For ScAlIn4N6 (P3m1), a change in volume per atom of -2.94 % is wanted, with a tolerance of 0.40 %. The pressure is changed from run to run, and the change in volume per atom is calculated each time with PBEsol in the unnamed code. The choice of settings is limited, since a run can be set up only at 5, 10, 15 and 20 GPa.

A value of -8.18 % is found in the first run, which is made at 15 GPa. So far the value is too low. One run is not enough to show which way to go, so the calculation is repeated at 20 GPa, giving -10.26 %. A straight line through the last two runs reaches the target at about 2.4 GPa. The nearest setting available is 5 GPa, where -3.14 % is obtained. This is within the tolerance, so the search is complete.